The aim is to find which of 11 crystals that contain silicon has a volume per atom of 27.836 Å³, within 0.600 Å³. The volume per atom is calculated for one candidate at a time, with PBEsol in SIESTA 5.4.2.

Each candidate's mean atomic mass is already available. The values are given below.

| candidate | mean atomic mass (u) |
|---|---|
| Si7Sn9 (P3m1) | 79 |
| Ti2CoNiPd2Si2 (Pm) | 60 |
| ZrSiSnC (Pmn2_1) | 63 |
| SrCaCu4Si4 (Cmmm) | 49 |
| SiC (R-3m) | 20 |
| Mg4SiGe3 (Amm2) | 43 |
| Si5Ge3 (P-43m) | 45 |
| SiGe2Sn (R3m) | 73 |
| SrZnSi (P6_3/mmc) | 60 |
| ZrTiSi (P4/nmm) | 56 |
| ZnCdSiO4 (Pmc2_1) | 39 |

Within crystals that contain silicon, earlier results show a trend. Those whose mean atomic mass is higher mostly have a volume per atom that is larger. This trend guides which candidate is taken next.

The first candidate, ZrTiSi, gives 17.192 Å³. Being below the target, this calls for a candidate with a higher mean atomic mass. Si7Sn9, at 79 u, gives 28.110 Å³. This value is within the tolerance. The search thus ends after two runs with this crystal.